**Finding the right biaxial strain in the (110) plane for a chosen mean nearest-neighbour distance in Ca2Ni2O5 (P4/mmm)**

We want the biaxial strain in the (110) plane at which Ca2Ni2O5 (P4/mmm) has a mean nearest-neighbour distance of 2.018 Å, to within 0.001 Å, and we find it with r2SCAN calculations in the unnamed code. The possible settings are 0, +1.2, +2.4 and +3.6 %. Runs at other values are not an option.

At 0 %, the first calculation comes out at 1.999 Å. With the current value too low, we can use a simple physical fact. Stretching a crystal usually moves its atoms apart. Following this, the search moves to +2.4 % and obtains 2.011 Å. The linear estimate from the last two runs is about +3.8 %. The nearest setting to that is +3.6 %, and the run there gives 2.018 Å. This meets the target of 2.018 Å within the tolerance, so no further runs are needed. In all, the search took three runs.